Which pressure puts the lattice parameter c of TiAlBi2O6 (P4/mmm) at 7.64 Å, within 0.01 Å? Calculations with PBE in the unnamed code settle it. Runs are only available at 0, 3, 6 and 9 GPa.

Starting at 3 GPa: 7.72 Å. Pressure usually shortens the lattice parameters. With the current value too high, that points to 9 GPa, and the run there gives 7.64 Å. Close enough to 7.64 Å, so that ends the search after two runs.